**Searching crystals of space group P-43m for a target effective electron mass**

This search covers 9 crystals of space group P-43m. The goal is an effective electron mass of 0.10 mₑ within 0.02 mₑ, and candidates are calculated one after another using PBE in FLEUR MaX-R8.1. From earlier calculations, the minimum direct gap of each candidate is already known:

| candidate | minimum direct gap (eV) |
|---|---|
| NaLi4Ag3S4 | 1.062 |
| Al4As3P | 1.389 |
| Mg4SnN4 | 0.678 |
| Ag3AuCl4 | 0.731 |
| NbAu3Se4 | 0.958 |
| Mg4HfN4 | 2.659 |
| Zr4Co4Sb3As | 1.273 |
| NaCaIn3P4 | 0.512 |
| Li4InAg3S4 | 1.122 |

Earlier results for crystals of space group P-43m show that those with a larger minimum direct gap mostly have a larger effective electron mass. We use this to guide the choice of the next candidate.

Run 1: Ag3AuCl4, giving 0.25 mₑ. To bring the value down toward the target, we try a smaller minimum direct gap. NaCaIn3P4, at 0.512 eV, gives 0.07 mₑ. A straight line through the last two results suggests a minimum direct gap near 0.548 eV. Mg4SnN4, at 0.678 eV, is the nearest remaining candidate and yields 0.11 mₑ. This is close enough to the target, and the search among the candidates ends here after three runs.